Which of 15 crystals that contain oxygen has a Young's modulus of 117.78 GPa, within 9.00 GPa? To answer this, we calculated the Young's modulus of the candidates one at a time, with SevenNet-l3i5+D3(BJ) in SevenNet 0.13.0.

The table below lists the volume per atom of the candidates, taken from calculations carried out earlier.

```
candidate      structure  volume per atom (Å³)
Mg4Ti2SiGeO12         R3                 9.836
ScInCdO4             R3m                13.959
AlInCu2O4          P-3m1                11.858
ZrZnO3               R3c                11.939
Ti2SiGeO8          I-4m2                10.233
HfGeO4              Cmmm                11.069
K4TaSbO6              P3                17.073
Al3InO6               R3                 9.551
TaNbP2O10           P4mm                12.208
Y2HfTiO7            Imma                12.413
Sr4Sb2O           I4/mmm                29.836
Cd4SiSnO8           P2/m                12.060
ScZnTlO4             R3m                13.445
Li2TaNbO6            R-3                10.779
MgZnAlGa3O8          R3m                10.331
```

Since earlier work on crystals that contain oxygen found that a larger volume per atom usually accompanies a lower Young's modulus, the candidates were chosen with this in mind.

The first candidate was Al3InO6, whose Young's modulus came out as 282.75 GPa. This is too high, so we turned next to a crystal with a larger volume per atom, namely K4TaSbO6, whose volume per atom is 17.073 Å³. It gave 45.44 GPa. From a linear estimate based on the last two results we expected the target near a volume per atom of 14.780 Å³, so we took ScInCdO4, the closest remaining candidate at 13.959 Å³, and obtained 97.84 GPa. Drawing a straight line through the two most recent results points to a volume per atom of roughly 12.774 Å³. Among the candidates left, Y2HfTiO7 lies closest, at 12.413 Å³, and its calculation returned 239.77 GPa. Following a straight line through the previous two results, we looked for a volume per atom near 13.742 Å³. The best match left was ScZnTlO4, with 13.445 Å³, and it gave 112.25 GPa. With this result the sought crystal had been found, and no further candidates were examined.